Goal: a band gap of 0.803 eV for AlInAs2 (R3m), within 0.009 eV, by choice of strain along [0001] under uniaxial stress. The runs are done with LDA in SIESTA 5.4.2. The calculations can be set up for the following settings and no others: -3, -2, -1 and 0 %.

A first run at 0 % returns 0.669 eV. The first result, taken at an end of the range, was too low. This leaves only one direction open. Running with −1 % gives 0.740 eV. Fitting a straight line to the last two results puts the target near −1.9 %. The run at −2 %, the nearest setting, gives 0.801 eV. The deviation from the target of 0.803 eV is within the tolerance, so no further runs are needed.